Finding the pressure that gives V2GeO (Cmmm) a target volume per atom

Calculations with PBEsol, done in VASP 6.6.1, are used to find the pressure at which the volume per atom of V2GeO (Cmmm) comes to 11.197 Å³, within a tolerance of 0.040 Å³. For reference, the available settings are 0, 4, 8, 12 and 16 GPa, and no others.

The search starts at 16 GPa, with a result of 11.119 Å³. So far the result is too low, and pressure lowers the volume per atom. The search therefore continues with 8 GPa, and the value becomes 11.584 Å³. Since the runs at 8 GPa and 16 GPa bracket the target, we try 12 GPa, which lies between them. The result is 11.338 Å³. The search stops here with no setting found. The target of 11.197 Å³ falls between the results for the neighbouring settings 12 GPa and 16 GPa, but both miss the tolerance. The closest result is 11.119 Å³, for 16 GPa. Between them, a straight line reaches the target at about 14.6 GPa.